Using r2SCAN in VASP 6.6.1, we look for the pressure at which SiO2 (rutile) has a band gap of 6.913 eV, give or take 0.020 eV. Calculations are available only at the following settings: 0, 2, 4 and 8 GPa.

The search begins with a run at 0 GPa, which gives 6.497 eV. Since the first run already sat at one end of the range and fell short, the search can only continue in one direction. The next run uses 2 GPa and returns 6.603 eV.

Drawing a straight line through the last two results, we expect the target near 7.8 GPa. We run the closest available setting, 8 GPa, and get 6.907 eV. Since this is close enough to 6.913 eV, within the tolerance, no further runs are needed. The search took three runs in total.